Sought: the share of C replaced by B that gives ScTaC2 (Pmmn) a lattice parameter c of 6.513 Å ± 0.004 Å. Method: PET-MAD-S 1.6. Program: UPET. Calculations are available only at 0, 6.25, 12.5 and 25 %.

Starting at 12.5 %, the value obtained is 6.531 Å. This is too high. The direction of the dependence is not yet known, so a second run is made at 25 %. It gives 6.583 Å. By a linear estimate from the two latest runs, the target lies at about 8.2 %. The run is made at 6.25 %, the nearest possible setting, and gives 6.513 Å. The target is reached at 6.25 % (6.513 Å) in three runs.